The goal is a band gap of 3.66 eV for Al3Ga2BN6 (P31m), within 0.03 eV. We vary the biaxial strain in the (0001) plane and calculate with LDA in CP2K. All geometries had been optimized with PBEsol before this work. Calculations are available only at -2, -1, 0, +1 and +2 %.

Run one uses +1 % and gives 3.23 eV.

This is too low. One run does not show which way to go. A second run at −1 % gives 3.54 eV.

A straight line through the last two points meets the target near −1.8 %. We take −2 %, the nearest setting, which gives 3.65 eV.

This is within the tolerance of the target, so the search stops.